Finding the biaxial strain in the (001) plane at which Ta2NbSi6 (C222) reaches a target volume per atom

To find the biaxial strain in the (001) plane that brings the volume per atom of Ta2NbSi6 (C222) to 14.061 Å³ (tolerance 0.070 Å³), we ran a series of r2SCAN calculations in VASP 6.6.1. Within this study, runs can be made at -3, -1.5, 0, +1.5 and +3 % and at no other setting.

We started at +1.5 %, which gives 14.829 Å³. At this stage the result was too high. It is known that stretching a crystal usually gives it more volume, so −1.5 % was chosen next, giving 14.108 Å³. With 14.108 Å³ at −1.5 %, the search ends after two runs.